We determine, through calculations with PBEsol in the unnamed code, the pressure at which the density of BaSi2 (P6/mmm) equals 4.561 g/cm³ within 0.006 g/cm³. Only the settings 0, 0.5, 1, 1.5 and 2 GPa were available for the calculations, and any answer must be drawn from them.

We begin at 0.5 GPa, which yields 4.475 g/cm³. The value so far was too low. Because pressure raises the density, the next run used 1.5 GPa, which gave 4.545 g/cm³.

The direction was right, the distance not yet sufficient, so the next run at 2 GPa gives 4.576 g/cm³. The search ended without a match. The target of 4.561 g/cm³ lies between the results for 1.5 GPa and 2 GPa, which are adjacent among the available settings, yet both miss it by more than the tolerance. The nearest result is 4.576 g/cm³, for 2 GPa, and linear interpolation places the target at about 1.76 GPa.